Using PBEsol in VASP, we calculate the work function of 13 sheets that contain chlorine one at a time until one comes to 5.693 eV, within 0.080 eV.

For reference, the table below lists the mean nearest-neighbour distance of every candidate, taken from earlier calculations.

```
candidate,mean nearest-neighbour distance (Å)
Ta3Cl8,2.456
TiClO,2.125
TiFeCl6,2.356
MgCuCl4,2.356
MgFeI2BrCl,2.610
CoPd5Cl2,2.568
MgFeI3Cl,2.651
CuCl2,2.259
VCl3,2.349
CrRuCl6,2.327
VFeCl6,2.329
Sc4CCl4O,2.374
FeCl2,2.424
```

In earlier results for sheets that contain chlorine, candidates with a larger mean nearest-neighbour distance have mostly had a smaller work function, which points the search in a useful direction.

We start with CrRuCl6, whose work function comes out as 5.999 eV. To bring the value down, we pick Sc4CCl4O, whose mean nearest-neighbour distance of 2.374 Å is larger. This yields 4.350 eV. Fitting a straight line to the last two results gives a mean nearest-neighbour distance of about 2.336 Å for the target. The best match left is VFeCl6, with 2.329 Å, and it gives 6.151 eV. A straight line through the last two results puts the target at a mean nearest-neighbour distance of about 2.340 Å. Of the candidates left, VCl3 comes nearest (2.349 Å), and it gives 5.674 eV. Since the result lies within the tolerance, this is the crystal sought and no further candidates need checking.